**Target bulk modulus among crystals of three elements**

The aim is to find, among 11 crystals of three elements, one with a bulk modulus of 122.9 GPa (tolerance 6.0 GPa). Candidates are calculated one by one using PBEsol in VASP 6.6.1. Values of volume per atom from earlier calculations are listed for every candidate below.

```
candidate  structure  volume per atom (Å³)
Ti2TaAl5      P4/mmm                15.758
TiInCu2      Heusler                14.647
Rb4I3Cl        Pm-3m                45.878
MgHgS2        P6_3mc                23.996
LiGa2Rh      Heusler                13.431
YTiGa         P4/nmm                20.932
KNaI2           R-3m                37.655
Tl2MoO6        P-31m                12.771
LuInO3          R-3c                13.771
Ti2VC3        I4/mmm                 9.488
AlB2P3          Imm2                14.152
```

Earlier work on crystals of three elements suggests that their volumes per atom and bulk moduli mostly move in opposite directions, a larger volume per atom going with a lower bulk modulus. That guided the selection here.

Ti2VC3 is calculated first and gives 284.6 GPa. Too high. Moving to a larger volume per atom, the search takes MgHgS2, at 23.996 Å³, which returns 58.7 GPa. Draw a straight line through the last two results. It reaches the target near a volume per atom of 19.873 Å³. The closest remaining candidate is YTiGa (20.932 Å³), and it gives 79.7 GPa. On a linear estimate the target corresponds to a volume per atom of about 14.629 Å³. Among those left, TiInCu2 lies closest with 14.647 Å³. Its result is 135.5 GPa. Taking the last two results as points on a straight line places the target at a volume per atom near 16.066 Å³. With 15.758 Å³, Ti2TaAl5 is the nearest remaining candidate. It gives 124.6 GPa. This crystal meets the target within the tolerance, and the search finished after five runs.